# Share of Si replaced by Pb as a control on the lattice parameter c of SiGeSn2 (P3m1)

The task is to find the share of Si replaced by Pb at which the lattice parameter c of SiGeSn2 (P3m1) reaches 7.507 Å, within 0.020 Å, using r2SCAN calculations in VASP. Only the settings 0, 25, 50, 75 and 100 % were available for the runs.

The search begins at 75 %, with a result of 7.395 Å. The result lies below the target. To find out which way to move, the next run is made at 100 %, which gives 7.500 Å. This is within the tolerance, and the search ends after two runs.